**The biaxial strain in the (100) plane that gives Fe3Ni3Si2 (Pmmm) a chosen maximum atomic spin moment**

For Fe3Ni3Si2 (Pmmm), the maximum atomic spin moment depends on biaxial strain in the (100) plane. The aim is a value of 2.089 μB, within 0.010 μB. The calculations are done with LDA in VASP. Before these calculations, the structures were relaxed. The method for that step was PBE. The settings at which a calculation may be performed are restricted to -2, -1, 0, +1 and +2 %.

The first result is 1.926 μB. It comes from the run at -2 %. The first run used a setting at one end of the range. Its result was too low. Only settings on one side remain. The next run uses 0 %. It gives 2.012 μB. A linear estimate from the last two runs points to about +1.8 %. The run at +2 % is the nearest possible. Its value is 2.154 μB. Draw a straight line through the last two results. It meets the target near +1.1 %. The closest setting is +1 %, which gives 2.086 μB. The target is met within the tolerance. That ends the search after four runs.

The next table gathers the runs. Each row is one run, in the order it was made.

```
strain (%),max. spin moment of an atom (μB)
-2,1.926
0,2.012
2,2.154
1,2.086
```